This memo describes a search for the biaxial strain in the (0001) plane at which GaInAsP (R3m) has an in-plane stress of -3.04 GPa, with a tolerance of 0.30 GPa. The calculations use GFN1-xTB in tblite. Calculations are available only at the following settings: -2.4, -1.2, +1.2 and +2.4 %.

The first run, at -1.2 %, gives -1.42 GPa. The value so far is too high. Since more stretching needs more tensile stress, the next run uses -2.4 %, which gives -2.99 GPa. The result is close enough to the target, and the search stops after two runs.